This study seeks the pressure that brings the lattice parameter a of InCuO2 (P6_3/mmc) to 3.262 Å, within 0.004 Å, by means of PET-MAD-S 1.6+D3(BJ) calculations with UPET. In the present work, only the settings 0, 2, 4 and 8 GPa were accessible to calculation.

A first calculation is made at 0 GPa, giving 3.284 Å. The value obtained so far is too high. Since pressure usually shortens the lattice parameters, the next run used 4 GPa, which gave 3.240 Å. A linear estimate based on the last two runs places the target near 2.0 GPa. The closest available setting is 2 GPa, which yields 3.261 Å. The value thus meets the target of 3.262 Å within the stated tolerance, and the search ends here after three runs.

The runs described above are listed below in the order in which they were carried out.

| pressure (GPa) | a (Å) |
|---|---|
| 0 | 3.284 |
| 4 | 3.240 |
| 2 | 3.261 |